Dependence of the isotopically pure lattice thermal conductivity at 300 K of BaTe (rock salt) on biaxial strain in the (110) plane

At which biaxial strain in the (110) plane does the isotopically pure lattice thermal conductivity at 300 K of BaTe (rock salt) equal 8.24 W/(m K), within 0.20 W/(m K)? The question is answered by PBEsol calculations in Quantum ESPRESSO 7.5. No settings other than -1.5, 0, +1.5 and +3 % are accessible to calculation.

The initial run is made at +3 % and gives 5.57 W/(m K). The value from the first run was too low, and that run already used an extreme setting. So the search can only go one way. +1.5 % comes next and gives 6.87 W/(m K). A linear estimate from the last two runs places the target near −0.1 %. The closest available setting is 0 %, which gives 8.19 W/(m K). As this is within the tolerance of the target value, no further runs were made. The search required three runs.